### Al (fcc): finding the strain along [001] under uniaxial stress that gives a chosen uniaxial stress

For Al (fcc), the aim is a uniaxial stress of 2.0 GPa within 0.2 GPa. The strain along [001] under uniaxial stress is varied, and each setting is calculated with r2SCAN in the unnamed plane-wave code. We were able to run the calculations at -2, -1, +1 and +2 %, and at no other settings.

At −2 %, the starting point, the result is −2.5 GPa.

Because more stretching needs more tensile stress, a result that is too low tells us which side of the range to try next. We therefore choose −1 % and obtain −1.3 GPa.

Based on a linear estimate through the last two runs, the target should lie at about +1.8 %. At +2 %, the nearest available setting, the result is 1.9 GPa.

The result is close enough to the target of 2.0 GPa, and the search stops after three runs.

The runs are gathered below in the order they were performed.

| strain (%) | uniaxial stress (GPa) |
|---|---|
| −2 | −2.5 |
| −1 | −1.3 |
| 2 | 1.9 |